## Which of the crystals that contain bismuth has the wanted mean nearest-neighbour distance

One of 10 crystals that contain bismuth is to be found whose mean nearest-neighbour distance is 3.08 Å, to within 0.03 Å. rev-vdW-DF2 calculations in VASP 6.6.1 treat one candidate at a time. For all candidates, the mean atomic mass is already available:

| candidate | structure | mean atomic mass (u) |
|---|---|---|
| MnBiS3 | C2/m | 72 |
| Ge2BiSbS5 | R3m | 71 |
| GeBi2Se4 | R3m | 115 |
| Bi3SbS6 | Cm | 94 |
| Sn2BiSb3Te8 | Pm | 131 |
| MnBiSe3 | C2/m | 100 |
| AgBiSeCl2 | Cmcm | 93 |
| ScBiSeO2 | Cmcm | 73 |
| Bi2PCl | P3m1 | 121 |
| SnBiSbTe4 | R3m | 137 |

The choice uses a trend from earlier results for crystals that contain bismuth: where the mean atomic mass is higher, the mean nearest-neighbour distance is mostly larger.

1. The first candidate is Bi2PCl. Its mean nearest-neighbour distance comes out as 2.87 Å.
2. To raise the result, the next crystal has a higher mean atomic mass: SnBiSbTe4, 137 u, giving 3.10 Å.

This is the crystal sought, and the search stops here after two runs.